Which of the crystals of four elements has the wanted mean nearest-neighbour distance

Question: which of 10 crystals of four elements has a mean nearest-neighbour distance of 2.41 Å, within 0.04 Å? The mean nearest-neighbour distance is calculated with WC in SIESTA 5.4.2, one candidate at a time. The table lists the known mean atomic mass of each candidate.

| candidate | structure | mean atomic mass (u) |
|---|---|---|
| Na2TiWO6 | P4/mmm | 37.4 |
| Al2Ga2As3P | Pm | 56.1 |
| MgSnTeSe | R3m | 87.4 |
| CsPbBr2Cl | P4/mmm | 107.1 |
| InNi2AuSb | P3m1 | 110.2 |
| ZrHf2TiO8 | I-42m | 52.0 |
| La6TiVO12 | P-62m | 56.2 |
| CuAgAuSn | F-43m | 121.8 |
| HfPbO2F2 | R3m | 75.9 |
| YAl2InO6 | Cm | 35.4 |

Guide: among crystals of four elements, earlier results link a higher mean atomic mass with a larger mean nearest-neighbour distance in most cases. Starting with CuAgAuSn, the calculation gives 2.81 Å. The result is above the target. A lower mean atomic mass is needed, so CsPbBr2Cl (107.1 u) comes next and gives 3.12 Å. CsPbBr2Cl moved the result away from the target, against the rule of thumb. So mean atomic mass is not all that counts. The search continues. Since the value is too high, the next candidate has a lower mean atomic mass: Al2Ga2As3P, with 56.1 u. Result: 2.43 Å. That is the crystal we were looking for, found after three runs.